The goal is a mean nearest-neighbour distance of 2.72 Å for In2NiAgAu (P3m1), give or take 0.01 Å. The question is what share of Ni replaced by Cu gets there. We use r2SCAN calculations in VASP 6.6.1 to find out. Runs were possible at a fixed set of settings only. These were 0, 33.3, 66.7 and 100 %.

At 33.3 %, the calculation gives 2.69 Å. That is too low. One run does not show which way to go, so we try 66.7 %. It gives 2.70 Å. We keep going the same way, to 100 %. That gives 2.72 Å. The target is reached at 100 %, where the result is 2.72 Å.